Calculations with r2SCAN in VASP are used to find the biaxial strain in the (100) plane at which the in-plane stress of CdSn2Pb3S6 (Cmmm) equals -1.061 GPa within 0.200 GPa. The choice is limited to -1.5, -0.75, +0.75 and +1.5 %, since calculations are possible at these settings and at no others.

First, +0.75 %: the run gives 1.014 GPa.

It is known that more stretching needs more tensile stress. Because the current value is too high, the next run used -0.75 % and obtained -1.146 GPa.

Since the result is within the tolerance, the search ends.